This section seeks the pressure that brings the mean nearest-neighbour distance of ZnCd2Te3 (I-4m2) to 2.663 Å, within 0.003 Å. The calculations are done with Stillinger-Weber in LAMMPS 22 Jul 2025. Only the settings 0, 1, 2, 3 and 4 GPa were available for the runs.

Starting at 2 GPa, the calculation gives 2.693 Å. It is known that pressure usually brings the atoms closer together. With the present value too high, the next run therefore uses 4 GPa, which yields 2.662 Å. Here the tolerance is met, and the search stops after two runs in total. Between the runs, interpolation places exactly 2.663 Å at about 3.94 GPa.